Selecting from crystals that contain silicon by Young's modulus

Problem: which of 8 crystals that contain silicon has a Young's modulus of 87.5 GPa, within 8.0 GPa? We calculate the Young's modulus one candidate at a time, with PET-OMAD-S in UPET.

We already know the volume per atom for every candidate from earlier calculations. They are collected in the following table.

```
candidate            volume per atom (Å³)
Si3Ge2SnC2 (Pm)                     15.72
Lu2Sc2Si3 (P-6m2)                   24.67
Ti2TaNbMo2Si12 (C2)                 13.78
Pt8Si3Ge (P2/m)                     15.55
TaSi2 (I4/mmm)                      14.41
Si2Ge3C (Cm)                        18.85
VW2Si4Ge2 (C2/m)                    13.62
PtWSi (Pnma)                        14.31
```

Earlier results for crystals that contain silicon show a trend. Those with a larger volume per atom mostly have a lower Young's modulus. We use this to guide the choice.

We start with Ti2TaNbMo2Si12. The calculation gives 290.5 GPa.

The result exceeds the target. The next candidate should have a larger volume per atom. We take Si2Ge3C, whose volume per atom is 18.85 Å³, and obtain 112.4 GPa.

Too high. Next comes Lu2Sc2Si3, with a larger volume per atom of 24.67 Å³. It yields 43.4 GPa.

Step one is to fix the range. By the search rule and the results so far, the volume per atom of the wanted crystal lies between 18.85 Å³ and 24.67 Å³. Step two is to compare the untried candidates with this range. No candidate falls within it. The closest result stays with Si2Ge3C, at 112.4 GPa.